There are 9 crystals that contain copper to choose from, and the one wanted has a band gap of 2.9 eV, to within 0.1 eV. Its band gap is found by calculations with PBE0 in VASP, done for one candidate after another. The crystal structures used here had been relaxed beforehand with a different method, PBE. The following table gives the mean atomic mass of all candidates, which is known beforehand.

```
candidate           mean atomic mass (u)
AlGa2Cu3O6 (C2/m)                     38
NaCuO2 (C2/m)                         30
MgCu2SiS4 (Pmn2_1)                    38
GaCuO2 (P6_3/mmc)                     41
LiCuHBr (R3m)                         38
CuAg3Br2Cl2 (R-3m)                    77
AlCuO2 (P6_3/mmc)                     31
InCuO2 (P6_3/mmc)                     53
YCuS2 (I-42d)                         54
```

Among crystals that contain copper, the band gap has mostly been found to decrease as the mean atomic mass becomes higher in earlier results, so this helped decide which candidate to try next.

Starting with NaCuO2, the band gap comes out as 3.2 eV. The value is too high. The next choice is therefore AlGa2Cu3O6, which has a higher mean atomic mass of 38 u, and its result is 3.3 eV. With AlGa2Cu3O6, the value moved away from the target instead of closer, which shows that the mean atomic mass does not decide everything. The search therefore continues. Since the result is above the target, a crystal with a higher mean atomic mass is chosen next. This is GaCuO2, whose mean atomic mass is 41 u, and it gives 2.9 eV. This matches the target of 2.9 eV within the tolerance, so the search among the crystals ends here.